# Which of the crystals of space group Pm-3m has the required volume per atom

We searched 11 crystals of space group Pm-3m for a volume per atom of 25.717 Å³ (tolerance 0.600 Å³), calculating one candidate after another with PET-MAD-S 1.6 in UPET 0.3.1. The mean atomic mass is already known for each candidate:

| candidate | mean atomic mass (u) |
|---|---|
| Ti3AlB | 36.28 |
| V4N | 43.55 |
| Sc3TiN4 | 29.85 |
| Mg3ZnO4 | 25.29 |
| CdPb3S4 | 107.78 |
| Sc3SnB | 52.88 |
| CsK3Cl4 | 49.00 |
| ScAl3N4 | 22.74 |
| CaCd3O4 | 55.16 |
| Sc3AlN | 35.17 |
| Y3AlP4 | 52.20 |

Among earlier results for crystals of space group Pm-3m, those with a higher mean atomic mass mostly have a larger volume per atom, which guides the choice here.

For Sc3AlN, the first candidate, the volume per atom is 17.086 Å³. Since the value falls short, we chose CaCd3O4, with a higher mean atomic mass of 55.16 u, and obtained 13.175 Å³. The result for CaCd3O4 moved away from the target, against the rule of thumb, so the mean atomic mass is not all that counts. The search continues. Since the value falls short, we chose CdPb3S4, with a higher mean atomic mass of 107.78 u, and obtained 25.311 Å³. That identifies the crystal sought, and no further candidates are needed.